Suppose we want a crystal with a defect formation energy of 1.68 eV, give or take 0.10 eV, among 10 boron interstitials. We calculate the defect formation energy of the candidates one by one with MACE-MPA-0, using MACE.

We begin with what earlier calculations tell us: the maximum shift of a host atom of every candidate, shown in the table below.

| candidate | crystal structure | defect | max. shift of a host atom (Å) |
|---|---|---|---|
| Mg3In | Cu3Au type | B interstitial, cell of 33 atoms | 0.06 |
| Ti2AlCu | P4/mmm | B interstitial, cell of 33 atoms | 0.15 |
| V2N | P-31m | B interstitial, cell of 28 atoms | 0.16 |
| La4Sb3 | I-43d | B interstitial, cell of 29 atoms | 0.36 |
| RuB2 | Pmmn | B interstitial, cell of 25 atoms | 0.05 |
| Ti3CN2 | P-3m1 | B interstitial, cell of 25 atoms | 0.44 |
| FeNi | P4/mmm | B interstitial, cell of 33 atoms | 0.16 |
| K3Ta2NbB2O12 | Amm2 | B interstitial, cell of 41 atoms | 0.84 |
| Ti6NO | P-31c | B interstitial, cell of 65 atoms | 0.04 |
| Ta2VB6 | R-3m | B interstitial, cell of 37 atoms | 0.74 |

Earlier results for boron interstitials show that those with a larger maximum shift of a host atom mostly have a higher defect formation energy. We used this to guide our choice of candidates.

We begin the search with the B interstitial in Mg3In and obtain a defect formation energy of 1.23 eV. That lies below the target, so we move to the B interstitial in Ti2AlCu, which has a larger maximum shift of a host atom of 0.15 Å. The calculation gives 0.04 eV. Against the rule of thumb, the B interstitial in Ti2AlCu takes us further from the target. The maximum shift of a host atom is clearly not the whole story, but the search goes on. Since we are below the target, we look for a larger maximum shift of a host atom. For the B interstitial in Ti3CN2 it is 0.44 Å, and the result is 2.71 eV. If the result changes linearly with the maximum shift of a host atom through the last two points, the target lies at about 0.33 Å. We therefore take the B interstitial in La4Sb3, whose maximum shift of a host atom of 0.36 Å is the closest left, and get 1.62 eV. With this result the crystal meets the requirement, and the search stops.